A search of crystals of space group P3m1 that contain sulfur by formation energy

I used PBE in VASP 6.6.1 to find which of 14 crystals of space group P3m1 that contain sulfur reaches a formation energy of −0.3484 eV/atom. The tolerance was 0.0400 eV/atom, and each run covered one candidate. Each candidate's mean atomic mass is already available. I list them below.

```
candidate,mean atomic mass (u)
MnZn4S5,47.7
CdHgSeS,106.0
TiMoSeS,63.7
Zn3Cd3Se2S4,68.3
Zn3Hg3Sn2S8,80.7
Ca3Se2S,51.7
ZnCd3SeS3,72.2
RbLiSO,35.1
Cu3SeS2,55.6
CdHg3S4,105.3
Mg5Zn3SeS7,38.8
Mg2Pb4SeS5,93.1
Mg3Cd3SeS5,54.1
CoPd3Te2SeS,93.1
```

Earlier results for crystals of space group P3m1 that contain sulfur show that those with a higher mean atomic mass mostly have a higher formation energy. I used that to choose among the candidates.

I started with Mg3Cd3SeS5, which gives −0.9966 eV/atom. That is too low. So the next candidate has a higher mean atomic mass: Zn3Hg3Sn2S8, at 80.7 u. It gives −0.3421 eV/atom. That settles it, after two runs in total.